The target is a density of 4.84 g/cm³ for Ga2SbAsP2 (Imm2), with a tolerance of 0.01 g/cm³. The biaxial strain in the (100) plane is varied, and each setting is calculated with PBE in VASP 6.6.1. Only the values -3, -2, -1 and 0 % can be sampled in the calculations.

We start at -2 %. The result is 4.77 g/cm³. The last value was too low. It is known that stretching a crystal usually lowers its density. This points to -3 % as the next setting. The run gave 4.83 g/cm³. This value is close enough to the target. The search is complete after two runs.